# Matching a required minimum direct gap within a set of crystals that contain aluminium

Calculations with PBE+D3(BJ) in GPAW 26.7.0 were run one candidate at a time to find which of 11 crystals that contain aluminium gives a minimum direct gap of 2.78 eV within 0.10 eV. The geometries used were taken from prior relaxations with PBEsol.

Known values of the mean atomic mass for the candidates are tabulated below.

| candidate | structure | mean atomic mass (u) |
|---|---|---|
| Al8SbAs6P | Pmm2 | 51.13 |
| Al3GaO6 | R-3 | 24.67 |
| Al6SbAs2P3 | C2 | 43.87 |
| Al2O3 | R3m | 20.39 |
| AlGa4InAs2P4 | Cm | 57.87 |
| AlGa2Sb3 | Imm2 | 88.62 |
| Mg3Al2N4 | C2/c | 20.32 |
| Al2InAsP2 | I-4m2 | 50.94 |
| AlGaS3 | Cm | 38.58 |
| Al5GaAs6 | Pm | 54.51 |
| Al4GaP5 | Cm | 33.25 |

The candidates were ordered using a trend found in earlier results for crystals that contain aluminium: those with a higher mean atomic mass mostly had a smaller minimum direct gap.

The first candidate was AlGa4InAs2P4, with a minimum direct gap of 1.30 eV. To bring the value up, a lower mean atomic mass was needed. AlGaS3, at 38.58 u, was calculated and returned 1.40 eV. The value was below the target. Mg3Al2N4 followed, with a lower mean atomic mass of 20.32 u, and yielded 2.83 eV. This crystal satisfied the criterion, and the search was closed.